**Dependence of the lattice parameter b of Ni2Pd (Immm) on share of Ni replaced by Pt**

This section determines the share of Ni replaced by Pt at which the lattice parameter b of Ni2Pd (Immm) reaches 3.6211 Å, within 0.0040 Å. The question is answered by calculations with EAM in LAMMPS. Only the settings 0, 5.56, 10 and 25 % are accessible to calculation.

At 5.56 %, the first run produces a value of 3.6136 Å.
The result lies below the target. Since one run alone does not show which way to go, a further calculation follows at 0 %. It yields 3.6005 Å.
A straight line fitted to the last two values meets the target at approximately 8.7 %. The run at 10 %, the setting closest to this estimate, returns 3.6230 Å.
This agrees with the target within the tolerance, so no further calculation is required.